## Selecting from crystals with the wurtzite structure by minimum direct gap

Goal: among 10 crystals with the wurtzite structure, find one with a minimum direct gap of 2.9 eV within 0.1 eV. Each candidate is calculated in turn with r2SCAN using Quantum ESPRESSO 7.5. All crystal structures had been relaxed with PBE before these calculations. Already known for every candidate is its mean atomic mass, given here.

| candidate | mean atomic mass (u) |
|---|---|
| MgO | 20 |
| CuBr | 72 |
| CuCl | 49 |
| BP | 21 |
| LiCl | 21 |
| CdS | 72 |
| AlP | 29 |
| CuI | 95 |
| AlN | 20 |
| ZnO | 41 |

Among crystals with the wurtzite structure, earlier results show that a higher mean atomic mass mostly goes with a smaller minimum direct gap, and the choice follows this.

1. A first calculation, for LiCl, returns 6.5 eV.
2. Too high. Turning to a higher mean atomic mass, the next candidate is CuBr (72 u), which gives 1.0 eV.
3. Drawing a straight line through the last two points suggests a mean atomic mass of roughly 54 u, so CuCl (49 u) is next. It gives 1.0 eV.
4. With the value too low, AlP is tried next for its lower mean atomic mass of 29 u. Result: 2.8 eV.

The search ends here, after four runs: this crystal meets the target, 2.9 eV.